## Finding the biaxial strain in the (0001) plane at which ZnCdSe2 (R3m) reaches a target volume per atom

I looked for the biaxial strain in the (0001) plane that brings the volume per atom of ZnCdSe2 (R3m) to 25.83 Å³, within 0.05 Å³, using PBEsol in Quantum ESPRESSO and trying one setting after another. The settings open to us are 0, +1, +2 and +3 %, and no other values can be run.

The first setting was 0 %, with a result of 25.19 Å³. Since the value was too low and stretching a crystal usually gives it more volume, the sensible next step was +1 %. It gave 25.51 Å³. A linear estimate from the last two runs gives roughly +2.0 %, and since +2 % is the nearest available setting, I ran that and obtained 25.82 Å³. Since this lies within the tolerance, the search was complete after three runs.